For Ge8Te5Se3 (Cm), I need the biaxial strain in the (001) plane that brings the volume per atom to 27.27 Å³, within 0.07 Å³. The runs use r2SCAN in VASP. Runs are possible at -1.5, 0, +1.5 and +3 % only.

First run, at 0 %: 26.34 Å³. The value so far is too low. Since stretching a crystal usually gives it more volume, I moved to +1.5 %, which gave 26.82 Å³. A linear estimate gives about +2.9 %. I take +3 %, the nearest setting, and get 27.30 Å³. This result is within the tolerance, so no further runs are needed.